Which of 14 crystals of space group I4/mmm has a formation energy of −2.42 eV/atom, within 0.09 eV/atom? Candidates are calculated one by one, using LDA in SIESTA. The mean nearest-neighbour distance of each candidate is known from earlier calculations and is listed below.

```
candidate     mean nearest-neighbour distance (Å)
Hg3TeS2                                      2.65
V2O5                                         1.76
In2AgAu11Sn2                                 2.91
V2Al                                         2.53
Ba4As2O                                      2.85
Cd3Br4F2                                     2.39
Sr3Co2Br2O5                                  2.23
CoSi2                                        2.31
Pt3Re                                        2.71
Ti2Ag                                        2.77
Pb4As2O                                      2.63
TlCu2S2                                      2.50
GaSe                                         2.51
Mg2Bi                                        3.19
```

The selection draws on earlier results for crystals of space group I4/mmm, in which a larger mean nearest-neighbour distance has mostly been accompanied by a higher formation energy. The first calculation, for Cd3Br4F2, yields −1.37 eV/atom. The value exceeds the target. We therefore moved to V2O5, whose mean nearest-neighbour distance is smaller at 1.76 Å, and obtained −2.45 eV/atom. This crystal fits the target, and the search stops here.